# Tuning the mean nearest-neighbour distance of Mg6Te2SeS3 (P31m) by biaxial strain in the (0001) plane

Exercise: at which biaxial strain in the (0001) plane does the mean nearest-neighbour distance of Mg6Te2SeS3 (P31m) reach 2.542 Å, within 0.001 Å? Calculations with PBE in the unnamed code answer this. Runs are possible only at -0.5, 0, +0.5 and +1 %.

We begin at 0 % and obtain 2.537 Å.

Because stretching a crystal usually moves its atoms apart, a result that is too low calls for +0.5 % next. It gives 2.540 Å.

A linear estimate gives about +0.83 %. The nearest setting that can be run is +1 %. It gives 2.543 Å.

The result meets the target 2.542 Å within the tolerance, so no further run is needed.

The complete sequence of runs is given in the table that follows.

```
strain (%)	mean nearest-neighbour distance (Å)
0	2.537
0.5	2.540
1	2.543
```